The target is a maximum zone-centre phonon frequency without LO shift of 456 cm⁻¹ (within 2 cm⁻¹) for SiGe3 (P-6m2). Calculations with LDA in CP2K 2026.2 locate the required strain along [0001] under uniaxial stress. Within this study, simulations are restricted to -2, -1, 0, +1 and +2 %.

A first calculation at 0 % returns 464 cm⁻¹.

The value exceeds the target. Since a single run gives no direction, we try +1 % next, obtaining 456 cm⁻¹. This lies within the tolerance of the target, so the search ends after two runs.